Lattice parameter a of LiAlSi (half-Heusler) as a function of pressure

This experiment determines, with PBEsol in GPAW 26.7.0, the pressure at which LiAlSi (half-Heusler) has a lattice parameter a within 0.010 Å of 5.841 Å. The available settings are limited to 0, 2.5, 5, 7.5 and 10 GPa, and each run uses one of these.

An initial run at 0 GPa returns 5.913 Å. The current result is too high. It is known that pressure usually shortens the lattice parameters, so the search moves to 5 GPa, where the value is 5.783 Å. A straight line through the last two runs reaches the target at about 2.8 GPa. The nearest available setting is 2.5 GPa, which gives 5.843 Å. With this result inside the tolerance, the search is concluded.